Among 9 crystals of space group I-42d that contain phosphorus, we want the one that reaches a formation energy of −0.332 eV/atom, within 0.009 eV/atom. We compute the formation energy with LDA in CP2K 2026.2, one crystal after another. The table gives the mean atomic mass of each candidate, which we know from the start:

```
candidate  mean atomic mass (u)
ZnSiP2                    38.85
CdSiP2                    50.61
ZnGeP2                    49.99
ZnPbP2                    83.63
ZnSnP2                    61.51
MgGeP2                    39.72
CdGeP2                    61.75
Ga2SbP                    73.05
CdSnP2                    73.27
```

For crystals of space group I-42d that contain phosphorus, earlier results tell us something useful: when the mean atomic mass is higher, the formation energy is mostly higher too. So we let the mean atomic mass steer the search.

Our first calculation, for CdSiP2, gives a formation energy of −0.199 eV/atom. That lands too high. We choose ZnSiP2, which has a lower mean atomic mass of 38.85 u, and get −0.335 eV/atom. This crystal meets −0.332 eV/atom, and we need to look no further.